We look for the shear strain between [11-20] and [1-100] that brings the band gap of YCuO2 (P6_3/mmc) to 2.576 eV, within 0.005 eV, using PBEsol calculations in the unnamed plane-wave code. Each candidate setting must come from this list: 0, +1.2, +2.4 and +3.6 %.

The search opens at 0 % with a result of 2.641 eV. The search starts at an extreme setting, and the value there is too high. That leaves only one direction to go. Setting +1.2 % comes next and yields 2.610 eV. A linear estimate from the last two results points to about +2.5 %. We run the closest setting, +2.4 %, and get 2.579 eV. The value falls inside the tolerance around the target, which ends the search after three runs.